To find the pressure for which the lattice parameter a of InCuO2 (P4mm) equals 3.8696 Å within 0.0030 Å, we run a series of PBEsol calculations in GPAW. Runs are only possible at the following settings: 0, 3, 6, 9 and 12 GPa.

The first run, at 9 GPa, gives 3.8838 Å. So far the value is too high. Since pressure usually shortens the lattice parameters, the next run moves to the side that this points to, with 12 GPa, and gives 3.8708 Å. With the result inside the tolerance around the target of 3.8696 Å, the search is complete.